# Tuning the mean nearest-neighbour distance of BaCd2P2 (P-3m1) by biaxial strain in the (0001) plane

Using PBE in VASP, we looked for the biaxial strain in the (0001) plane at which the mean nearest-neighbour distance of BaCd2P2 (P-3m1) comes to 2.82 Å, allowing a deviation of 0.01 Å. Calculations are available only at -0.8, 0, +0.8 and +1.6 %, so the answer is limited to these settings.

The first run, at 0 %, gives 2.80 Å. It is known that stretching a crystal usually moves its atoms apart. As the value so far is too low, the search turned to +1.6 %, where the result was 2.84 Å. A straight line through the last two runs reaches the target at about +0.80 %. The nearest available setting is +0.8 %, which gives 2.82 Å. That is close enough to the target, 2.82 Å, and the search stops here after three runs.